We now ask at which biaxial strain in the (001) plane the mean nearest-neighbour distance of Na2S (antifluorite) reaches 2.789 Å, to within 0.003 Å, and we answer this with calculations using r2SCAN+D4 in VASP 6.6.1. In answering this, we are restricted to the settings at which a run can be made, namely -2, -1, 0, +1 and +2 %.

Starting at -2 %, we obtain 2.779 Å. So far the result is too low. Physics tells us that stretching a crystal usually moves its atoms apart, and following that hint we move to -1 %, where the value comes out at 2.790 Å. That falls within the tolerance, so no further runs are needed, and the search is complete after two runs. To reach exactly 2.789 Å, interpolation between the runs indicates a setting of about -1.09 %.